I looked for the pressure at which ScBP2 (P-3m1) has a lattice parameter a of 3.2147 Å, allowing 0.0040 Å either way, using PBEsol in GPAW 26.7.0. As it stands, we can compute results at 0, 2.5, 5 and 7.5 GPa and at no other settings.

The first run, at 0 GPa, gave 3.2658 Å. It is known that pressure usually shortens the lattice parameters. As the value was too high, the next run used 5 GPa, and the result was 3.2242 Å. That moved in the right direction but fell short, so the next run was further on, at 7.5 GPa, giving 3.2055 Å. The target of 3.2147 Å falls between the results for the neighbouring settings 5 GPa and 7.5 GPa. Since neither result is within the tolerance, no setting qualifies. The best available is 7.5 GPa, with 3.2055 Å, and a linear estimate between the two results gives about 6.3 GPa.